**Choice of the biaxial strain in the (001) plane for a prescribed in-plane stress of Hf2NiPtSi4 (Pm)**

Calculations with PET-OMat-S (UPET 0.3.1) are used to find the biaxial strain in the (001) plane that brings the in-plane stress of Hf2NiPtSi4 (Pm) to 2.957 GPa, within 0.300 GPa. Calculations are available only at the following settings: -1.5, -0.75, +0.75 and +1.5 %.

The search starts at -0.75 %, giving -1.574 GPa. The current value is too low. Since more stretching needs more tensile stress, the next run uses +1.5 % and gives 3.166 GPa. This lies within the tolerance, and the search ends. Interpolating between the calculated points, 2.957 GPa is reached at about +1.401 %.